Searching crystals of three elements for a wanted elastic constant C12

We looked for a crystal among 13 crystals of three elements whose elastic constant C12 is 170 GPa, within 6 GPa, calculating one candidate at a time using rigid-ion Morse in LAMMPS. For reference, here is the mean nearest-neighbour distance of every candidate, taken from previous calculations.

| candidate | mean nearest-neighbour distance (Å) |
|---|---|
| LiScO2 (P4_12_12) | 2.00 |
| TiSiO4 (F-43m) | 1.64 |
| Sr4CaO5 (I4/m) | 2.48 |
| CaZn5O6 (P31m) | 1.98 |
| Al2NiO4 (spinel) | 1.92 |
| SnSiO4 (P-42_1m) | 1.88 |
| SiSn3O8 (R-3) | 1.92 |
| ZrSiO4 (F-43m) | 1.68 |
| MgSiO3 (R32) | 1.86 |
| Cr3FeO6 (R3) | 1.93 |
| Ba4CaO5 (I4/m) | 2.55 |
| MgCo3O4 (P4/mmm) | 2.12 |
| ZnCoO2 (P3m1) | 1.97 |

Within crystals of three elements, the mean nearest-neighbour distance and the elastic constant C12 have mostly moved in opposite directions in earlier results: a larger mean nearest-neighbour distance, a lower elastic constant C12. That helps decide where to look. The search begins with Sr4CaO5, which gives 48 GPa. Since the value is too low, the next candidate should have a smaller mean nearest-neighbour distance. That is SnSiO4, at 1.88 Å, and it yields 169 GPa. This crystal meets the target of 170 GPa and is the one we wanted. The search took two runs.